# Searching crystals that contain lead for a target minimum direct gap

The task is to find, among 13 crystals that contain lead, a crystal with a minimum direct gap of 5.47 eV, to within 0.10 eV, calculating one candidate at a time with r2SCAN in VASP. Here is the formation energy for each candidate, taken from earlier calculations:

| candidate | formation energy (eV/atom) |
|---|---|
| SrZr2PbO6 (Fm-3m) | −3.16 |
| SnPb3Te4 (Pm-3m) | −0.44 |
| SrPbF4 (R-3m) | −3.46 |
| SrPbO3 (I4/mcm) | −1.93 |
| HfTi2Pb3O9 (P4/mmm) | −2.66 |
| ZrHf2Pb3O9 (Cmmm) | −2.79 |
| HgPb5Se2S4 (P-6m2) | −0.46 |
| Pb4TeSe3 (Cmmm) | −0.63 |
| Nb2SnPb3O9 (Cm) | −2.06 |
| Pb4Se3S (P-6m2) | −0.55 |
| CaHfPb2O6 (P4mm) | −2.32 |
| MgPb2TeSe2 (Immm) | −0.79 |
| SnPb7Se4S4 (Cmmm) | −0.65 |

What guides the choice is a trend in earlier results for crystals that contain lead: where the formation energy is higher, the minimum direct gap is mostly smaller. Beginning with Pb4Se3S, we get a minimum direct gap of 1.46 eV. Since that is too low, SrPbF4, with a lower formation energy of −3.46 eV/atom, is next. Result: 5.46 eV. With that result, close to 5.47 eV, this crystal is the one the search was looking for.